Target: a strain normal to the plane of 4.8 % for GaInCu2Se4 (I-4), give or take 0.5 %. The setting to find is the biaxial strain in the (001) plane. Calculations are done with CHGNet 0.3.0 in the chgnet package. The available settings are -3, -1.5, +1.5 and +3 %. There are no runs at any other setting.

At -1.5 %, the result is 2.5 %. Current value: too low. The physics says that a crystal that is stretched in a plane usually gets thinner across it, so the next setting is -3 %, and it yields 5.1 %. This lies within the tolerance of the target, and the search is done. Exactly 4.8 % lies at about -2.83 %, interpolated between runs.